## The mean nearest-neighbour distance of HfW3C2 (P6_3/mmc) as a function of biaxial strain in the (0001) plane

We ask at which biaxial strain in the (0001) plane the mean nearest-neighbour distance of HfW3C2 (P6_3/mmc) reaches 2.2825 Å, within 0.0010 Å. vdW-DF-cx calculations in SIESTA 5.4.2 answer this. Calculations are available only at -2, -1, 0, +1 and +2 %.

The first run, at -2 %, gives 2.2657 Å. The current result is too low. It is known that stretching a crystal usually moves its atoms apart. The search therefore moves to -1 %, which gives 2.2749 Å.

The last two runs suggest, by a straight line, about -0.2 %. The closest setting we can use is 0 %. It yields 2.2826 Å. This value is close enough to 2.2825 Å. The search is complete after three runs.